Finding the biaxial strain in the (001) plane that gives MgS (rock salt) a chosen in-plane stress

Calculations with PBEsol in VASP 6.6.1 are used to find out at which biaxial strain in the (001) plane the in-plane stress of MgS (rock salt) equals 2.40 GPa, within 0.30 GPa. Only the following settings are available for runs: -1.5, -0.75, +0.75 and +1.5 %.

Starting at −1.5 %, we find −2.87 GPa.
At this stage the value is too low. Physics helps with the next step: more stretching needs more tensile stress. We therefore choose −0.75 %, which gives −1.36 GPa.
We moved in the right direction, but not far enough. The next run, at +0.75 %, gives 1.23 GPa.
From a straight line through the last two points we estimate +1.43 %. The closest setting available is +1.5 %, giving 2.35 GPa.
Since this is within the tolerance, the search is finished after four runs.